**Picking a crystal by its volume per atom from crystals that contain zinc**

To find which of 11 crystals that contain zinc has a volume per atom of 30.06 Å³, within 0.60 Å³, we run LDA calculations in SIESTA on one candidate at a time.

This table lists the known mean atomic mass of each candidate.

```
candidate     structure  mean atomic mass (u)
Zn5Te4Se             Cm                  91.6
Zn2CoO3            Imm2                  39.6
ZnCu2GeSe4        I-42m                  72.6
Mg2ZnAsP           P3m1                  44.0
Zn2NiCu          P4/mmm                  63.2
MgHf2ZnO6            R3                  54.3
Zn5HgTe3S3         P3m1                  83.9
Zn2Cd3S5         I4/mmm                  62.8
Zn3Cd3Te5Se        P3m1                 104.2
Zn2Ga2S5          P-3m1                  47.8
ZnCu2PbSe2S2       Fmm2                  77.7
```

Earlier results show a rule for crystals that contain zinc: if the mean atomic mass is higher, the volume per atom is mostly larger too. The choice follows this rule.

We start with Zn5HgTe3S3. Its volume per atom comes out as 24.29 Å³.

Too low. We pick a crystal with a higher mean atomic mass, Zn3Cd3Te5Se (104.2 u), and get 29.75 Å³.

Zn3Cd3Te5Se meets the target with 29.75 Å³, after two runs.